The task is to find, among 15 crystals of two elements, a crystal whose density is 14.80 g/cm³ to within 0.50 g/cm³. Candidates are computed one by one with PBEsol in Quantum ESPRESSO. As a guide, the following table lists the mean atomic mass of each candidate, which is known beforehand.

| candidate | mean atomic mass (u) |
|---|---|
| TaRu (P4/mmm) | 141.01 |
| TiPd (P4/mmm) | 77.14 |
| CuPt (R-3m) | 129.31 |
| SiTe2 (CdI2 type) | 94.43 |
| TiAs (NiAs type) | 61.39 |
| TiAu (CsCl type) | 122.42 |
| TlBr (CsCl type) | 142.14 |
| MnPt3 (Cu3Au type) | 160.04 |
| HfO2 (Pca2_1) | 70.16 |
| HfO2 (P4_2/nmc) | 70.16 |
| MgS (zinc blende) | 28.18 |
| PbI2 (CdI2 type) | 153.67 |
| AgAu (WC type) | 152.42 |
| WC (WC type) | 97.93 |
| AlN (wurtzite) | 20.49 |

Earlier results for crystals of two elements show that those with a higher mean atomic mass mostly have a higher density. This guides the choice of the next candidate.

Our first choice is SiTe2. Its density is 5.78 g/cm³. That is too low, so next we take a crystal with a higher mean atomic mass: MnPt3, whose mean atomic mass is 160.04 u. It gives 18.40 g/cm³. A straight line through the last two results puts the target at a mean atomic mass of about 141.32 u. Of the candidates left, TaRu comes nearest (141.01 u), and it gives 15.13 g/cm³. Since the result lies within the tolerance, this is the crystal sought and no further candidates need checking.